# Screening of crystals of space group C2/c for a given band gap

Which of 12 crystals of space group C2/c has a band gap of 0.898 eV, within 0.200 eV? Band gap is calculated for one candidate at a time with PBEsol in VASP.

For each candidate, the mean nearest-neighbour distance from earlier calculations is listed below.

\begin{tabular}{lr}
\hline
candidate & mean nearest-neighbour distance (Å) \\
\hline
Li3HF2 & 1.993 \\
CO2 & 1.373 \\
K2Sn2Se5 & 2.724 \\
K3Bi2 & 3.351 \\
Fe4B3 & 1.948 \\
ZnSe2O5 & 1.762 \\
LiSbS2 & 2.625 \\
KSbS2 & 2.627 \\
SrTe2C2N2 & 1.633 \\
MgC2 & 1.598 \\
VAg3O4 & 1.899 \\
Al2Si2O7 & 1.651 \\
\hline
\end{tabular}

The choice of the next candidate follows a trend seen in earlier results for crystals of space group C2/c: a larger mean nearest-neighbour distance mostly comes with a smaller band gap.

The first candidate is SrTe2C2N2. Its band gap is 2.193 eV.

Too high. Next candidate with a larger mean nearest-neighbour distance: Fe4B3 (1.948 Å), result 0.000 eV.

Linear estimate from the last two results: mean nearest-neighbour distance ≈ 1.819 Å. Nearest remaining candidate: ZnSe2O5 (1.762 Å), result 3.002 eV.

Fitting a straight line to the last two points gives a mean nearest-neighbour distance of about 1.892 Å. VAg3O4, at 1.899 Å, is the nearest match left. It yields 0.806 eV.

Search complete: this crystal meets 0.898 eV.